Target: a band gap of 4.354 eV ± 0.020 eV for BN (P-6m2), by adjusting the biaxial strain in the (0001) plane. Calculations: LDA, GPAW. Only the settings -3, -1.5, 0, +1.5 and +3 % are available for runs.

We start at 0 % and obtain 4.199 eV.

The value is too low. With a single point the direction is unclear, so we try +3 %, which gives 4.036 eV.

A straight line through the two latest runs hits the target near -2.9 %, so the next run is at -3 %. It gives 4.353 eV.

That is close enough to the target of 4.354 eV, and no further runs are needed.